We looked among 14 films that contain tungsten for one whose work function came to 4.376 eV, within 0.020 eV, calculating one candidate after another with LDA in the unnamed code.

Earlier calculations had already given the mean nearest-neighbour distance of each candidate, as listed below.

| candidate | crystal structure | film | mean nearest-neighbour distance (Å) |
|---|---|---|---|
| WB(110) | I4_1/amd | 6.6 Å | 1.9909 |
| HfWN2(11-20) | P-6m2 | 7.3 Å | 2.0914 |
| Ta5W7Mo2(100) | – | 11 Å, Mo at the surface | 2.6593 |
| WMo2C3(11-20) | P-6m2 | 7.2 Å | 2.0933 |
| WN(10-10) | wurtzite | 9.9 Å | 1.9688 |
| WMo2(10-10) | CdI2 type | 11.5 Å | 2.5940 |
| Ti2Ta3WSi6(100) | – | 10 Å, W at the surface | 2.5069 |
| TaW(100) | – | 11 Å, Ta at the surface | 2.6739 |
| NbWCN(010) | Cm | 7.3 Å | 2.0920 |
| CoRe2W(10-10) | – | 9 Å, W at the surface | 2.5773 |
| WMoSi4(100) | Cmmm | 4.5 Å | 2.5050 |
| Ta5Nb2W7(100) | – | 11 Å, Nb at the surface | 2.6764 |
| WMoN2(11-20) | P3m1 | 5.8 Å | 1.9342 |
| Ti5WC6(100) | C2/m | 12.8 Å | 2.0833 |

Previous calculations on films that contain tungsten had shown a tendency for the work function to be smaller when the mean nearest-neighbour distance was larger. That tendency guided which candidate came next.

The search began with Ta5Nb2W7(100), which gave 4.224 eV. Since the value was below the target, Ti2Ta3WSi6(100) was tried next, with a smaller mean nearest-neighbour distance of 2.5069 Å. The result was 4.551 eV. According to a linear estimate, the target corresponded to a mean nearest-neighbour distance of about 2.5976 Å. The best match left was WMo2(10-10), at 2.5940 Å, giving 4.377 eV. WMo2(10-10) met the target with 4.377 eV, after three runs.